Which of 15 crystals that contain aluminium has a formation energy of −1.3236 eV/atom, within 0.0400 eV/atom? The formation energy is calculated with PET-OMAD-S in UPET, one candidate at a time. The table gives the mean nearest-neighbour distance of the candidates, known from earlier calculations.

| candidate | mean nearest-neighbour distance (Å) |
|---|---|
| Ba3Al3SiGe2H3 (R3) | 2.147 |
| YAl5N6 (P-3m1) | 2.078 |
| AlGaIn4AsP5 (Cm) | 2.469 |
| Al3CuPtRh (Pmmm) | 2.458 |
| Sc2Al2GaN5 (R3m) | 1.944 |
| AlRh2W (P4/mmm) | 2.606 |
| AlGa3InAs5 (Cm) | 2.469 |
| AlPt (P2_13) | 2.595 |
| Al5AsP4 (Imm2) | 2.375 |
| Al2SbP (P-4m2) | 2.469 |
| ScAlGaInN4 (P1) | 1.961 |
| Zr2Al3In3 (P-4m2) | 2.980 |
| Al2InPt (P-3m1) | 2.571 |
| KYAl8 (C2/m) | 2.723 |
| ScAl2In3N6 (P3m1) | 2.008 |

Earlier results for crystals that contain aluminium show that those with a larger mean nearest-neighbour distance mostly have a higher formation energy. This guides the choice among the candidates. The search starts with AlRh2W, which gives −0.5978 eV/atom. To lower the result, a crystal with a smaller mean nearest-neighbour distance is taken: ScAl2In3N6 (2.008 Å). Its result is −0.7038 eV/atom. Too high, so the search moves to a smaller mean nearest-neighbour distance. The choice is Sc2Al2GaN5, with 1.944 Å, which gives −1.3232 eV/atom. This is the crystal that was looked for, and the search stops here.